Which of 12 crystals that contain sulfur had a formation energy of −0.694 eV/atom, within 0.030 eV/atom? To find out, we calculated the formation energy of one candidate at a time, using PBEsol in VASP.

Before starting, we collected the known mean atomic mass of each candidate in a table.

| candidate | structure | mean atomic mass (u) |
|---|---|---|
| BeSO4 | I-4 | 17.5 |
| Mg2ZnS3 | P-3m1 | 35.0 |
| MgZnCd4S6 | P3m1 | 61.0 |
| Mn5PbS6 | P3m1 | 56.2 |
| ZnCd3S4 | Pm | 66.4 |
| MgTiAs2S6 | R3 | 41.4 |
| AlGaIn2SeS3 | Pm | 62.7 |
| GaInAg2S4 | I-42m | 66.1 |
| Na2GeS3 | Cmc2_1 | 35.8 |
| MgCd4HgS6 | Cm | 72.2 |
| RbOs2S6 | Fd-3m | 73.1 |
| Ga2HgS4 | P1 | 66.9 |

Our choice was guided by earlier results for crystals that contain sulfur. In those, a higher mean atomic mass had mostly come with a higher formation energy. As the first candidate we took Mn5PbS6. The result was −0.349 eV/atom. The last value was too high, so we looked for a lower mean atomic mass. With 35.8 u, Na2GeS3 fit, and it gave −0.830 eV/atom. A straight line through the last two results gave about 41.6 u for the mean atomic mass we needed. The closest candidate still available was MgTiAs2S6, at 41.4 u, and it gave −0.702 eV/atom. Since this matched the target of −0.694 eV/atom closely enough, we had found the crystal we wanted.